Among 12 crystals of three elements, we look for a minimum direct gap of 1.408 eV, give or take 0.200 eV. The candidates are calculated one after another using PBEsol in Quantum ESPRESSO. For every candidate, the mean atomic mass is already known and listed here.

```
candidate          mean atomic mass (u)
NaAlH4 (P4_2/nmc)                   9.0
Hg3Pb2S5 (I-4m2)                  117.6
NaBiF6 (Fm-3m)                     43.2
Mg2PBr (P-6m2)                     39.9
ZrCO4 (I4_1/amd)                   27.9
Al2InP3 (P3m1)                     43.6
TaCu3Te4 (P-43m)                  110.2
BaCd2As2 (P-3m1)                  102.4
NaLi2H3 (P-3m1)                     6.6
Na2ClF (R-3m)                      25.1
ZnSnN2 (Pna2_1)                    53.0
TiSiO4 (P2_1/c)                    23.3
```

Earlier results give us a hint for crystals of three elements. Those whose mean atomic mass is higher mostly have a minimum direct gap that is smaller, so we pick candidates with that in mind.

1. The first candidate is ZnSnN2, with a minimum direct gap of 0.168 eV.
2. Since the result is below the target, we pick a crystal with a lower mean atomic mass, namely TiSiO4 (23.3 u). It gives 1.475 eV.

That meets the target of 1.408 eV, and this crystal is the one we were after.